We look for a crystal among 8 crystals that contain nitrogen whose band gap is 2.82 eV, to within 0.07 eV. Each candidate is calculated in turn, using RS-DDH in VASP 6.6.1. The atomic positions and cell shapes were taken from a prior PBEsol relaxation. Each candidate's mean atomic mass is already known. The table below shows these values.

```
candidate        mean atomic mass (u)
Zn2AlPN4 (I-4)                   30.6
Si2N2O (Cmc2_1)                  20.0
Zn2GaPN4 (I-4)                   35.9
Hf2N2O (I4/mmm)                  80.2
Zr2N2O (I4/mmm)                  45.3
ScZn2PN4 (I-4)                   32.8
Zn2InPN4 (I-4)                   41.6
Ti2N2O (Cmc2_1)                  27.9
```

For crystals that contain nitrogen, earlier results link the mean atomic mass and the band gap. Where the mean atomic mass is higher, the band gap is mostly smaller. This guides the selection. First, Zn2GaPN4 is calculated. The result is 4.09 eV. The target is lower than this result. A candidate with a higher mean atomic mass is therefore chosen. Zr2N2O, at 45.3 u, gives 2.87 eV. This crystal fulfils the target of 2.82 eV. The search is complete.